The aim is to find the share of Ta replaced by Nb at which Ta3N5 (Cmcm) reaches a lattice parameter a of 3.977 Å, to within 0.002 Å. We use MACE-MPA-0 calculations, run in MACE. The workflow supports runs at 0, 33.3, 66.7, 83.3 and 100 % and at no other settings.

The starting point is 83.3 %, with a result of 3.968 Å.

The value is too low. With a single run we cannot yet tell the direction, so the next run is at 33.3 %, which gives 3.956 Å.

That moved away from the target. The next run is at 100 %, on the other side, and gives 3.978 Å.

That falls within the tolerance, which finishes the search after three runs.